Calculations with LDA in GPAW 26.7.0, one candidate at a time, are used to find which of 15 crystals that contain tellurium has an effective electron mass of 0.23 mₑ, allowing 0.02 mₑ. Before these calculations, the crystal structures had been relaxed with a different method, PBEsol. Previous calculations supply the starting point here, namely the band gap of each candidate:

<table>
<tr><th>candidate</th><th>structure</th><th>band gap (eV)</th></tr>
<tr><td>CdTeO4</td><td>Pmn2_1</td><td>1.050</td></tr>
<tr><td>MgZnCd2Te4</td><td>Cm</td><td>0.901</td></tr>
<tr><td>RbLuTe2</td><td>R-3m</td><td>1.136</td></tr>
<tr><td>KLiZnTe2</td><td>I-4m2</td><td>1.373</td></tr>
<tr><td>Sr2GeTe3</td><td>P-3m1</td><td>0.903</td></tr>
<tr><td>Zn3CdTe4</td><td>P3m1</td><td>0.756</td></tr>
<tr><td>AlCd2AgTe4</td><td>I-42m</td><td>0.726</td></tr>
<tr><td>BeTeO4</td><td>I-4</td><td>2.699</td></tr>
<tr><td>MgTe2</td><td>Pa-3</td><td>0.950</td></tr>
<tr><td>Zn3Te2S</td><td>I-4m2</td><td>0.918</td></tr>
<tr><td>KPTeH2O3</td><td>Cm</td><td>2.829</td></tr>
<tr><td>AlInCu2Te4</td><td>I-4</td><td>0.434</td></tr>
<tr><td>Mg3Te2S</td><td>I-4m2</td><td>1.942</td></tr>
<tr><td>MgZn3Hg2Te6</td><td>Cm</td><td>0.295</td></tr>
<tr><td>CsPTeH2O3</td><td>Cm</td><td>2.549</td></tr>
</table>

For crystals that contain tellurium, previous calculations show that those with a larger band gap usually also have a larger effective electron mass, and the search makes use of this trend. The calculation begins with MgZn3Hg2Te6 and returns 0.04 mₑ. Since the value is below the target, the search moves to a crystal with a larger band gap, namely CdTeO4 (1.050 eV), which gives 0.24 mₑ. This result is close enough to the target of 0.23 mₑ, which makes this crystal the one sought.